**Reaching a target density in Nb2O5 (Pbam) by varying the biaxial strain in the (001) plane**

We want the biaxial strain in the (001) plane at which Nb2O5 (Pbam) has a density of 3.48 g/cm³. A deviation of up to 0.01 g/cm³ is acceptable. The calculations use PBE in the unnamed plane-wave code. Runs are available only at -1.5, -0.75, 0, +0.75 and +1.5 %.

The first run, at 0 %, gives 3.53 g/cm³.

At this point the value is too high. A known fact helps here: stretching a crystal usually lowers its density. It points the search toward +1.5 %. The value for +1.5 % is 3.41 g/cm³.

A linear estimate from the last two runs points to about +0.62 %. The closest setting we can use is +0.75 %. The result there is 3.47 g/cm³.

This falls within the tolerance. No further runs are needed.